**Exercise: the mean nearest-neighbour distance of Ni3Pt (Cu3Au type) as a function of the pressure**

The task in this exercise is to find the pressure that brings the mean nearest-neighbour distance of Ni3Pt (Cu3Au type) to 2.5531 Å, to within 0.0020 Å, using PBE as implemented in VASP. Calculations are available only at the following settings: 0, 2, 4, 6 and 8 GPa.

The first run, at 0 GPa, gives 2.5834 Å. So far the result is too high. We know that pressure usually brings the atoms closer together. Following that, the next run uses 2 GPa and yields 2.5753 Å. A straight line through the last two runs reaches the target at about 7.5 GPa. The nearest available setting is 8 GPa, which gives 2.5530 Å. We have reached the target of 2.5531 Å within the tolerance, so we stop.